For SiP2O7 (P6_3/m), the biaxial strain in the (0001) plane giving a minimum direct gap of 5.96 eV within 0.02 eV is searched for, using PBE+D3(BJ) as implemented in GPAW 26.7.0. Prior to these calculations, the structures were relaxed with PBEsol. The settings considered here are restricted to -1.5, 0, +1.5 and +3 %.

The search is begun at +3 %, where 5.81 eV is found.

The first calculation used the setting at one end of the range and gave a value below the target. The search was accordingly restricted to the remaining side, where 0 % yielded 6.10 eV.

A straight line through the last two runs reaches the target at about +1.4 %. The nearest available setting, +1.5 %, gives 5.97 eV.

This lies within the tolerance, and the search was concluded after three runs.

The following table gathers every run reported here, in order of execution.

```
strain (%),minimum direct gap (eV)
3,5.81
0,6.10
1.5,5.97
```